The task is to find the biaxial strain in the (0001) plane that brings the maximum zone-centre phonon frequency without LO shift of GaSe (R3m) to 291.7 cm⁻¹, within 0.7 cm⁻¹. Each run is a calculation with rev-vdW-DF2 in VASP 6.6.1. The choice of setting is limited. A run can be made at -1.2, 0, +1.2 and +2.4 % only.

We begin at 0 %. The result is 296.7 cm⁻¹.

The value is above the target. The direction to move is not yet known, so we try +1.2 %. The result is 292.1 cm⁻¹.

That value falls within the tolerance, and the search stops here.